**Biaxial strain in the (010) plane as a means of fixing the minimum direct gap of MgZnO2 (Cm)**

Target: a minimum direct gap of 3.471 eV ± 0.020 eV for MgZnO2 (Cm). Parameter varied: biaxial strain in the (010) plane. Method: HSE06@PBE, GPAW. Geometries were taken from a prior relaxation with PBEsol. No setting other than -1, 0, +1 and +2 % can be used in the runs.

Starting at +1 %, the calculation yields 3.510 eV.

Too high. To learn which direction lowers it, the next run is at +2 %, which gives 3.422 eV.

The target of 3.471 eV falls between the results for +1 % and +2 %, which are neighbouring settings, and no available setting lies between them. Both results miss the tolerance. The better of the two is +1 %, with 3.510 eV, and a straight-line estimate puts the target at about +1.4 %.